The formation energy as a search criterion across crystals of space group I4mm

We look among 8 crystals of space group I4mm for one with a formation energy of -1.41 eV/atom, within 0.10 eV/atom. The formation energy is calculated for one candidate at a time, with PBEsol in VASP 6.6.1.

The mean atomic mass is known for every candidate. It is listed below.

```
candidate       mean atomic mass (u)
Sr3HfTiO7                         50
Mg5TeSe2S2                        47
Cs2InAgBrCl5                      75
Na2TlAgO2                         65
NaAgHgO2                          73
Ba3HfTiO7                         63
TaNb3Zn2Ge4Sb2                    94
Ca4SnAs                           59
```

Among crystals of space group I4mm, those with a higher mean atomic mass mostly have a higher formation energy, according to earlier results. The search uses this trend.

1. A first calculation, for TaNb3Zn2Ge4Sb2, gives -0.12 eV/atom.
2. Since the value is too high, we try Cs2InAgBrCl5. Its mean atomic mass of 75 u is lower. The result is -1.41 eV/atom.

This is the crystal sought. In total, two runs were made.